At which share of Ta replaced by Ti does Ta3Si4Ge2 (C222) reach a volume per atom of 14.871 Å³, within 0.020 Å³? We settle this with PBE calculations done in VASP. The available settings are 0, 33.3, 66.7 and 100 %, and any answer must come from this list.

Our first calculation was done at 66.7 %. It gives 14.940 Å³. That is too high, and one run does not tell us which way to go, so we made a second run at 33.3 %. It gives 15.075 Å³. The last step went the wrong way, so the next run is at 100 %, on the other side. It gives 14.826 Å³. The search ends without a match. The target, 14.871 Å³, falls between the results for the neighbouring settings 66.7 % and 100 %, and both lie outside the tolerance. We report 100 %, with 14.826 Å³, as the closest. A linear interpolation suggests the target would be reached at about 87 %.